Calculations with PBEsol in SIESTA are used to find out which thickness of a film with (10-10) faces brings the density of states near the Fermi level of Ru (hcp) to 1.350 states/eV per atom, to within 0.020 states/eV per atom. Calculations can only be carried out at the following settings: 4.7, 9.3, 14 and 18.6 Å.

Starting at 18.6 Å, the calculated value is 1.043 states/eV per atom.
Since the first result was too low and it came from the setting at the very end of the range, the search had to move in the only direction left. This led to 9.3 Å, which gave 1.317 states/eV per atom.
The direction was right, but the step was not large enough, so 4.7 Å is tried next and gives 1.357 states/eV per atom.
This is within the tolerance of the target, so the search ends here.

The table below lists all the runs described above, in the order in which they were made.

```
thickness (Å),DOS within 0.2 eV of the Fermi level (states/eV per atom)
18.6,1.043
9.3,1.317
4.7,1.357
```